**Searching crystals that contain platinum for a specified density of states near the Fermi level**

This search looks for a crystal with a density of states near the Fermi level of 0.632 states/eV per atom, within 0.020 states/eV per atom, among 12 crystals that contain platinum. Each candidate is calculated separately with r2SCAN+rVV10 as implemented in VASP. For each candidate, the mean nearest-neighbour distance from earlier calculations is given in the following table.

| candidate | mean nearest-neighbour distance (Å) |
|---|---|
| FePd2Pt (Pmmm) | 2.6852 |
| TiPt3Si4 (Pm) | 2.4435 |
| PtMoS4 (C2/m) | 2.4064 |
| PtWS4 (P-3m1) | 2.4036 |
| InPt3 (Cu3Au type) | 2.8338 |
| PtSi (wurtzite) | 2.3228 |
| PtWSe4 (P2/m) | 2.5298 |
| TaPtGe (P4/nmm) | 2.6065 |
| Ni2Pt3Si3Ge2 (Cmmm) | 2.4133 |
| PtB (P6_3/mmc) | 1.9767 |
| PtW2 (fluorite) | 2.6158 |
| TaPtS4 (P2/m) | 2.4253 |

For crystals that contain platinum, earlier results indicate that the density of states near the Fermi level is mostly higher where the mean nearest-neighbour distance is larger. This trend is used to select the next candidate.

1. For the first candidate, Ni2Pt3Si3Ge2, the density of states near the Fermi level comes out as 0.360 states/eV per atom.
2. Since the value falls short of the target, the search moves to a larger mean nearest-neighbour distance and takes PtW2 (2.6158 Å). Its result is 1.187 states/eV per atom.
3. Joining the two latest results by a straight line gives a mean nearest-neighbour distance of roughly 2.4799 Å for the target. Among those left, TiPt3Si4, with 2.4435 Å, lies nearest. Its result is 0.497 states/eV per atom.
4. The result is too low. The next candidate therefore has a larger mean nearest-neighbour distance: PtWSe4, at 2.5298 Å, which gives 0.479 states/eV per atom.
5. The result for PtWSe4 moved away from the target, contrary to the rule of thumb, so the mean nearest-neighbour distance alone does not determine the outcome. The search continues. With the value too low, the next choice is TaPtGe, whose mean nearest-neighbour distance of 2.6065 Å is larger. The calculation gives 0.642 states/eV per atom.

This meets the target within the tolerance, and the crystal sought is thus identified.